### TiAs (NiAs type): reaching a target Fermi velocity by varying the biaxial strain in the (0001) plane

The question here is at which biaxial strain in the (0001) plane the Fermi velocity of TiAs (NiAs type) comes to 3.18 ×10⁵ m/s, to within 0.01 ×10⁵ m/s. Calculations with r2SCAN in the unnamed plane-wave code are used to find it. Calculations can be run only at the settings -0.8, 0, +0.8 and +1.6 %.

Our starting point is 0 %. There the result is 3.15 ×10⁵ m/s. The value is below the target. With only one run we cannot yet tell the direction, so we try +0.8 % next, which gives 3.12 ×10⁵ m/s. A straight line through the last two runs reaches the target at about -0.80 %. The nearest setting available is -0.8 %, which gives 3.18 ×10⁵ m/s. This value is close enough to the target, so the search is finished.